# Finding the pressure that gives TiWN2 (R-3m) a chosen volume per atom

Which pressure gives TiWN2 (R-3m) a volume per atom of 9.76 Å³, within 0.01 Å³? This is found by calculation, with MACE-MPA-0 in MACE. Runs are possible only at 0, 1.5, 3 and 6 GPa.

A first run is made at 1.5 GPa. It gives 9.81 Å³. The value so far is too high. Since pressure lowers the volume per atom, the next setting is 6 GPa, on the side this points to. It gives 9.66 Å³. A straight line through the last two runs reaches the target at about 3.0 GPa. The nearest available setting, 3 GPa, gives 9.76 Å³. The result is within the tolerance. The search is complete after three runs.